Task: among 12 crystals of space group P3m1, find one with a mean nearest-neighbour distance of 1.7064 Å ± 0.0300 Å. Candidates are calculated one by one with rev-vdW-DF2 in Quantum ESPRESSO.

Candidates and their mean atomic masses, known in advance:

```
candidate    mean atomic mass (u)
WMoTeSe3                   107.38
TaWMo2Se8                   99.04
Zr2Sn3Se5S5                 72.92
Ge2SnC                      69.00
TiTeSe                      84.81
Si5SnPbC5                   43.87
Al3B3As2N4                  26.60
CoSO                        35.66
TaWMo2S8                    67.76
Al2B4PN5                    16.52
W3MoTe3Se5                 118.76
TaWMo2Te8                  131.46
```

For crystals of space group P3m1, a higher mean atomic mass has mostly been found together with a larger mean nearest-neighbour distance in earlier results. The next candidate was selected on this basis.

Zr2Sn3Se5S5 is calculated first: 2.6398 Å. Too high. Next is Al2B4PN5, whose mean atomic mass is lower (16.52 u). Result: 1.7140 Å. This result meets the target of 1.7064 Å, so the crystal sought has been found, after two runs.